Finding the pressure at which Al12CuAgIr2 (P3m1) reaches a given density

The task is to find the pressure that brings the density of Al12CuAgIr2 (P3m1) to 5.9 g/cm³, within 0.1 g/cm³. Each run is a calculation with r2SCAN in VASP. The choice of setting is limited. A run can be made at 0, 5, 10, 15 and 20 GPa only.

The first setting is 0 GPa. It gives 5.7 g/cm³.

So far the result is too low. It is known that pressure raises the density. The search therefore moves to 10 GPa. The value there is 6.2 g/cm³.

A linear estimate from the last two results points to about 4.0 GPa. We take the closest setting, 5 GPa, and obtain 5.9 g/cm³.

This is within the tolerance. No further run is needed.

For reference, the runs are listed below in the order in which they were made.

<table>
<tr><th>pressure (GPa)</th><th>density (g/cm³)</th></tr>
<tr><td>0</td><td>5.7</td></tr>
<tr><td>10</td><td>6.2</td></tr>
<tr><td>5</td><td>5.9</td></tr>
</table>